### Screening crystals of space group P-43m by volume per atom

The search covers 10 crystals of space group P-43m. The goal is a volume per atom of 11.770 Å³, within 0.800 Å³. Each candidate is calculated in turn with HSE06 in the unnamed plane-wave code. The mean atomic mass of each candidate is already known:

| candidate | mean atomic mass (u) |
|---|---|
| Si3Ge4Sn | 61.7 |
| Mg3BeTe4 | 74.0 |
| Sn7C | 105.4 |
| ScGa3N4 | 38.8 |
| ScB3N4 | 16.7 |
| Mg3CdTe4 | 87.0 |
| Cu4SeO | 58.2 |
| ScAl3N4 | 22.7 |
| Mg3CdSe4 | 62.7 |
| ScIn3N4 | 55.7 |

For crystals of space group P-43m, earlier results link mean atomic mass and volume per atom. A higher mean atomic mass usually comes with a larger volume per atom. The next candidate is chosen on this basis.

The first calculation, for Sn7C, gives 29.420 Å³.

Since this exceeds the target, the search moves to a lower mean atomic mass. ScIn3N4 has 55.7 u and gives 15.183 Å³.

A straight line through the last two results reaches the target at a mean atomic mass near 43.8 u. The closest candidate still left is ScGa3N4 (38.8 u), which gives 12.114 Å³.

Its value meets the target of 11.770 Å³. This is the crystal that was looked for.